Screening crystals that contain arsenic for a specified effective hole mass

The question in this section is which of 13 crystals that contain arsenic has an effective hole mass of 0.30 mₑ, to within 0.01 mₑ. The effective hole mass was calculated one candidate at a time with LAK in VASP 6.6.1. The table below lists the band gap of each candidate, taken from earlier calculations.

```json
[
  {"candidate": "Al3BAs2P2", "structure": "Pm", "band gap (eV)": 1.4},
  {"candidate": "Sr2CaAsBr3", "structure": "P4/mmm", "band gap (eV)": 1.9},
  {"candidate": "Al3GaSbAs3", "structure": "Ima2", "band gap (eV)": 1.0},
  {"candidate": "AlBAsN", "structure": "R3m", "band gap (eV)": 1.0},
  {"candidate": "SrCaAsI", "structure": "Pmm2", "band gap (eV)": 1.1},
  {"candidate": "Ga2InB2As5", "structure": "I-4m2", "band gap (eV)": 0.6},
  {"candidate": "GaInAsP", "structure": "P-4m2", "band gap (eV)": 1.0},
  {"candidate": "Ga4SbAs2P", "structure": "P-42m", "band gap (eV)": 0.7},
  {"candidate": "Al5Ga2In3As10", "structure": "Pm", "band gap (eV)": 1.2},
  {"candidate": "Ga3In2As5", "structure": "Imm2", "band gap (eV)": 0.5},
  {"candidate": "AlIn3As4", "structure": "Pm", "band gap (eV)": 0.7},
  {"candidate": "Al3InAs2P2", "structure": "Pm", "band gap (eV)": 2.2},
  {"candidate": "In3BAs2P2", "structure": "Pmm2", "band gap (eV)": 0.5}
]
```

Among crystals that contain arsenic, previous results show that the effective hole mass is mostly larger where the band gap is larger, so the choice was guided by the band gap.

1. I began with Al3BAs2P2, which gives 0.43 mₑ.
2. The value is above the target, so the next candidate has a smaller band gap. This is SrCaAsI (1.1 eV), which gives 0.93 mₑ.
3. SrCaAsI gives a result further from the target, which goes against the rule of thumb and shows that the band gap is not all that counts. The search continues below. Since the result is too high, I moved to Ga3In2As5, whose band gap is smaller at 0.5 eV, and this gives 0.09 mₑ.
4. The result falls short of the target, so AlBAsN was chosen for its larger band gap (1.0 eV). It gives 0.30 mₑ.

Since this is within the tolerance, the search ended here with the crystal that was being looked for, having needed four runs.